At which strain along [001] under uniaxial stress does the mean nearest-neighbour distance of FeNi (C2/m) reach 2.4580 Å, give or take 0.0005 Å? Calculations with PBE in VASP can answer that. The choice is limited to the settings that can actually be calculated, namely -1.6, -0.8, 0, +0.8 and +1.6 %.

At 0 %, the first calculation comes out at 2.4605 Å. That lies above the target. To see which way to go, a second run is made at -1.6 %, and it gives 2.4666 Å. A linear estimate from the last two runs points to about +0.66 %. The nearest setting we can use is +0.8 %, and it gives 2.4580 Å. This is close enough to the target of 2.4580 Å, and the search stops.

For reference, here are all the runs, in the order they were carried out.

<table>
<tr><th>strain (%)</th><th>mean nearest-neighbour distance (Å)</th></tr>
<tr><td>0</td><td>2.4605</td></tr>
<tr><td>-1.6</td><td>2.4666</td></tr>
<tr><td>0.8</td><td>2.4580</td></tr>
</table>